### Searching crystals that contain antimony for a target maximum zone-centre phonon frequency without LO shift

Question: which of 8 crystals that contain antimony reaches a maximum zone-centre phonon frequency without LO shift of 158.7 cm⁻¹, within 10.0 cm⁻¹? Candidates are taken one by one and calculated with MACE-MPA-0 in MACE 0.3.16.

We already have the mean atomic mass for all candidates, as listed here.

\begin{tabular}{lrr}
\hline
candidate & structure & mean atomic mass (u) \\
\hline
Ni3Sn2Sb2 & C2/m & 93.9 \\
AlGa2SbAs2 & Pm & 73.0 \\
Zr2AlRh4Sb & R-3m & 92.9 \\
LaYSb2 & R-3m & 117.8 \\
Zn2AuSbO4 & P2/m & 64.2 \\
AlGa5Sb3N3 & Pm & 65.2 \\
Sc3Sb2S & P-3m1 & 68.4 \\
CuSbSe2 & R3m & 85.8 \\
\hline
\end{tabular}

The choice is guided by a trend seen earlier for crystals that contain antimony. Those with a higher mean atomic mass mostly show a lower maximum zone-centre phonon frequency without LO shift.

First calculated: Zn2AuSbO4, giving 451.0 cm⁻¹.

That is above the target, so the next candidate has a higher mean atomic mass: Ni3Sn2Sb2, at 93.9 u. It gives 219.6 cm⁻¹.

The result is too high. We move to a crystal with a higher mean atomic mass, LaYSb2 (117.8 u), which gives 161.5 cm⁻¹.

Since this lies within the tolerance, the search ends with this crystal.